Calculations with PBE in CP2K 2026.2 are used to determine the biaxial strain in the (001) plane at which NiPdSi2 (P2_1/m) has a density of 6.608 g/cm³, within 0.007 g/cm³. Calculations are available only at -0.75, 0, +0.75 and +1.5 %, so the question can be answered only for these settings.

The first run, at 0 %, gives 6.701 g/cm³.

As the result is too high and stretching a crystal usually lowers its density, the search moves to +1.5 %. That run gives 6.608 g/cm³. That value is acceptable, and the search is complete.